## Locating the pressure that yields a desired lattice parameter c for GaBSbN (R3m)

The aim is a lattice parameter c of 16.893 Å (tolerance 0.030 Å) for GaBSbN (R3m), to be reached by varying the pressure. Calculations use PET-MAD-S 1.6 in UPET. Calculations are available only at 0, 3, 6, 9 and 12 GPa.

Starting from 0 GPa, the calculation gives 17.289 Å. 3 GPa is chosen next because the value is too high and pressure usually shortens the lattice parameters. This run gives 17.136 Å.

Linear estimation from the two latest runs gives about 7.8 GPa. The nearest available setting is 9 GPa, which returns 16.885 Å. This lies within the tolerance, and the search ends after three runs.